Search among crystals that contain oxygen for a given band gap

Which of 12 crystals that contain oxygen has a band gap of 7.78 eV, within 0.30 eV? Candidates are calculated one at a time with r2SCAN in the unnamed plane-wave code. The mean atomic mass of each candidate is already known:

```
candidate  structure  mean atomic mass (u)
In2O3           R-3c                    56
BeSO4            I-4                    18
Ti3O        P6_3/mcm                    40
WO3           P6/mmm                    58
Zr3SiO8        P-43m                    36
Ca3WO6        P2_1/c                    40
Sr2TaNO3        Immm                    60
EuO        rock salt                    84
Hf2N2O          C2/m                    80
LiAlO2          R-3m                    16
ScAlMgO4         R3m                    23
TeO2            Pbca                    53
```

Among crystals that contain oxygen, earlier results show that a higher mean atomic mass mostly goes with a smaller band gap. This guides the choice of candidates.

Run 1: Zr3SiO8, giving 4.40 eV. Too low. A candidate with a lower mean atomic mass is next, LiAlO2 (16 u), which gives 7.48 eV. The search stops here, since this crystal matches 7.78 eV.